## Which of the crystals of three elements has the wanted effective electron mass

The aim is to find, among 12 crystals of three elements, one with an effective electron mass of 0.34 mₑ, within 0.02 mₑ. Candidates are calculated one at a time with LDA in GPAW 26.7.0. Earlier calculations give the band gap for each candidate, as listed below.

```
candidate  structure  band gap (eV)
Cs2SnF6        P-3m1           5.65
SiGeO4           I-4           4.65
AlBP2            R3m           0.32
ZnCdTe2         P3m1           0.75
Si2CO6            C2           6.25
CsYS2           R-3m           1.81
Hf2CN4         P-3m1           2.48
BaCa2Sb2       P-3m1           1.05
B2SbP          P-4m2           0.56
Li2PtH4       I4/mmm           1.51
HfGeO4         P-4m2           1.13
InBN2           P3m1           0.93
```

The choice is guided by earlier results for crystals of three elements: those with a larger band gap mostly have a larger effective electron mass.

First, Si2CO6 is calculated, giving 0.54 mₑ. SiGeO4 follows, as its band gap of 4.65 eV is smaller and the last result was too high. The result is 0.53 mₑ. Too high. Next comes Hf2CN4, whose band gap is smaller at 2.48 eV, and it gives 1.16 mₑ. The result for Hf2CN4 moved away from the target, against the rule of thumb, so band gap is not all that counts. The search goes on. Since the result is too high, AlBP2 is chosen for its smaller band gap (0.32 eV). It gives 0.32 mₑ. That value lies within the tolerance, and the search among crystals ends here after four runs.